# Screening crystals of four elements by elastic constant C44

To find which of 13 crystals of four elements comes within 3 GPa of an elastic constant C44 of 19 GPa, I ran PET-OMat-S in UPET for one candidate at a time.

Below is the mean nearest-neighbour distance of each candidate, taken from earlier calculations.

```
candidate           mean nearest-neighbour distance (Å)
Mn2GaAg4Sn (R-3m)                                  2.76
YCd4SbO4 (P4/mmm)                                  2.35
Zn5HgTe4Se2 (P3m1)                                 2.60
MnIn2FeCu4 (R-3m)                                  2.64
Ba2MnMoO6 (Fm-3m)                                  2.17
MgZnHgTe3 (P3m1)                                   2.76
LiAlCo4Se8 (F-43m)                                 2.40
TaCuRhRu (P4mm)                                    2.64
Al2BAsP2 (I-4m2)                                   2.25
CsRbAl2Cl6 (F-43m)                                 2.69
Al3NiPtRh (P4mm)                                   2.57
CaTiB4C4 (P4/m)                                    1.73
ZrTiTa2Co8 (P3m1)                                  2.49
```

In earlier results for crystals of four elements, the elastic constant C44 was mostly lower where the mean nearest-neighbour distance was larger. I took this as the guide for the search. MgZnHgTe3 comes first. The calculation gives 13 GPa. Below the target. CsRbAl2Cl6 has a smaller mean nearest-neighbour distance, 2.69 Å, and gives 8 GPa. Contrary to expectation from mean nearest-neighbour distance, the result for CsRbAl2Cl6 lies further from the target. The search continues with another candidate. Since the value is too low, the next choice is Al3NiPtRh, whose mean nearest-neighbour distance is smaller at 2.57 Å. The result is 97 GPa. Too high. I moved to a larger mean nearest-neighbour distance with MnIn2FeCu4 (2.64 Å), which gives 21 GPa. That meets the target of 19 GPa, and the search stops after four runs.